The task is to find the biaxial strain in the (001) plane at which SrHF (half-Heusler) has a strain normal to the plane of 1.1 %. A deviation of 0.1 % is allowed. Each run uses PBEsol in VASP. The runs are limited to -1.5, -0.75, +0.75 and +1.5 %.

We begin with -0.75 %. This gives 0.5 %. The result so far is too low. We know that a crystal that is stretched in a plane usually gets thinner across it. So the next run uses -1.5 %. It gives 1.1 %. This value is close enough to the target. No further runs are needed.